The search ran over 16 crystals that contain oxygen, looking for a band gap of 4.413 eV within 0.100 eV. Candidates were calculated one after another with PBEsol in GPAW 26.7.0. Earlier calculations had already given us the mean nearest-neighbour distance of all the candidates. They are listed here.

\begin{tabular}{lr}
\hline
candidate & mean nearest-neighbour distance (Å) \\
\hline
BAsO4 (I-4) & 1.513 \\
BaZnO2 (P3\_121) & 2.100 \\
ZrSn2PbO6 (Fm-3m) & 2.232 \\
Sr3TiNb2O9 (P-3m1) & 2.145 \\
Ca3GeO (Pm-3m) & 2.534 \\
La2TiFeO6 (P4/mmm) & 2.063 \\
Sr2MnSnO6 (I4/m) & 2.052 \\
HfTi2Pb3O9 (P4mm) & 2.046 \\
FeSnPb2O6 (P4/mmm) & 2.082 \\
TiSnPb2O6 (I4/m) & 2.104 \\
TiNbNO3 (P2\_1) & 1.954 \\
Sr2NiPtO6 (P-3m1) & 2.050 \\
NaTa2O6 (Fd-3m) & 2.112 \\
HfTiGe2O8 (I-4) & 1.839 \\
ZrHfTi2O8 (Amm2) & 1.983 \\
CaTa4Sn3O14 (R-3m) & 2.065 \\
\hline
\end{tabular}

The choice was guided by earlier results for crystals that contain oxygen, where those with a larger mean nearest-neighbour distance mostly had a smaller band gap.

1. We started with Ca3GeO, which gave 0.000 eV.
2. The value was too low. Next came HfTiGe2O8, a crystal with a smaller mean nearest-neighbour distance (1.839 Å), and it gave 2.651 eV.
3. Since the result was below the target, we moved to a smaller mean nearest-neighbour distance and took BAsO4 (1.513 Å), which gave 4.426 eV.

So this was the crystal we had been looking for.